## Picking one of the crystals of space group P-6m2 by its elastic constant C11

Which crystal should we pick? The candidates are 11 crystals of space group P-6m2. The goal is an elastic constant C11 of 165 GPa, within 20 GPa. We compute the elastic constant C11 of each candidate separately, with PBEsol in Quantum ESPRESSO.

Each candidate's volume per atom is known from earlier calculations. The table lists them.

```
candidate	volume per atom (Å³)
Ba3Te2Se	39.6
SiC	10.9
Al3Rh	15.1
Cs3BrCl2	42.3
Fe3N	9.0
Ca3Te2Se	29.4
LaScO3	18.3
Al3Ag	16.3
Sr3Te2Se	34.1
Y2ScAlO6	12.5
TaW2C3	10.6
```

We can use a trend seen in crystals of space group P-6m2. Those with a larger volume per atom mostly have a lower elastic constant C11.

We start with Cs3BrCl2. The result is 18 GPa. Since the value is too low, a crystal with a smaller volume per atom is chosen next. This is Sr3Te2Se, with 34.1 Å³, and it gives 61 GPa. A linear estimate gives a volume per atom of about 14.3 Å³. We choose Al3Rh, whose volume per atom of 15.1 Å³ is the closest remaining. The calculation gives 171 GPa. We have found the crystal we were looking for. The search is over.